The question here is which of 9 crystals of space group Fm-3m has a volume per atom of 16.737 Å³, within 0.700 Å³. The volume per atom is calculated for one candidate at a time with PBEsol in VASP.

Each candidate's mean atomic mass is already known and serves as a guide. The values are listed below.

| candidate | mean atomic mass (u) |
|---|---|
| Cs2AgSbCl6 | 70.81 |
| Ba2ZrTiO6 | 50.97 |
| Cs2HfCl6 | 73.00 |
| FeCo8Se8 | 68.18 |
| La2TiCuO6 | 48.52 |
| Ti3Ga | 53.33 |
| K2AuBiI6 | 124.55 |
| TaFePb2O6 | 74.72 |
| NbAg3 | 104.13 |

Among crystals of space group Fm-3m, earlier results show that those with a higher mean atomic mass mostly have a larger volume per atom. This guides the choice of the next candidate. The first calculation, for TaFePb2O6, yields 12.692 Å³. This is too low, so the next candidate should have a higher mean atomic mass. The choice is NbAg3, whose mean atomic mass is 104.13 u, and it gives 16.776 Å³. This crystal satisfies the target within the tolerance, which ends the search after two runs.